**Tuning the minimum direct gap of MgHgSe2 (R3m) by thickness of a film with (11-20) faces**

The target is a minimum direct gap of 1.500 eV for MgHgSe2 (R3m), within 0.040 eV. We calculate with r2SCAN+D3(BJ) in VASP to locate the thickness of a film with (11-20) faces that gives it. We take the crystal structures as relaxed with r2SCAN and do not relax them again. Runs are available at 4.3, 6.4, 8.6 and 10.7 Å and at no other setting.

We start at 8.6 Å and obtain 1.753 eV. The value lies above the target. With only one run, the direction is unclear, so a second run at 10.7 Å follows and gives 1.482 eV. With this the search reaches 1.500 eV within the tolerance and stops.